**Search among crystals that contain indium for a given band gap**

With r2SCAN in VASP 6.6.1, 15 crystals that contain indium are calculated one at a time until a band gap within 0.1 eV of 2.1 eV is found. Geometries were taken from a prior relaxation with PBE.

The candidates with their known mean atomic mass are as follows.

```json
[
  {"candidate": "InCo4Ge", "structure": "P-6m2", "mean atomic mass (u)": 70.53},
  {"candidate": "LuInAu2", "structure": "Heusler", "mean atomic mass (u)": 170.93},
  {"candidate": "KInSe2", "structure": "I-42d", "mean atomic mass (u)": 77.97},
  {"candidate": "GaIn10Pb", "structure": "C2", "mean atomic mass (u)": 118.76},
  {"candidate": "GaIn2P3", "structure": "Imm2", "mean atomic mass (u)": 65.38},
  {"candidate": "AlGa3InSb5", "structure": "Imm2", "mean atomic mass (u)": 95.98},
  {"candidate": "YGa2InO6", "structure": "R3", "mean atomic mass (u)": 43.92},
  {"candidate": "AgInTe2", "structure": "I-42d", "mean atomic mass (u)": 119.47},
  {"candidate": "AlIn2As3", "structure": "I-4m2", "mean atomic mass (u)": 80.23},
  {"candidate": "InAg9SnSb", "structure": "P4mm", "mean atomic mass (u)": 110.51},
  {"candidate": "AlIn3P4", "structure": "R3m", "mean atomic mass (u)": 61.92},
  {"candidate": "AlInS3", "structure": "R3c", "mean atomic mass (u)": 47.60},
  {"candidate": "In6Sb5As", "structure": "P-4m2", "mean atomic mass (u)": 114.39},
  {"candidate": "In2NiSn", "structure": "P3m1", "mean atomic mass (u)": 101.76},
  {"candidate": "ScAlIn4N6", "structure": "Cm", "mean atomic mass (u)": 51.27}
]
```

For crystals that contain indium, previous results show that the band gap is mostly smaller where the mean atomic mass is higher. The next candidate is chosen with this in mind.

Candidate 1: AgInTe2. Result: 0.4 eV. Too low. Moving to a lower mean atomic mass, the search takes ScAlIn4N6, whose mean atomic mass is 51.27 u, and obtains 1.1 eV. This is too low, so a crystal with a lower mean atomic mass is taken next: YGa2InO6, with 43.92 u. It gives 2.9 eV. Since the value lies above the target, AlInS3 is chosen for its higher mean atomic mass of 47.60 u. Its result is 2.0 eV. That identifies the crystal in question, and the search stops here.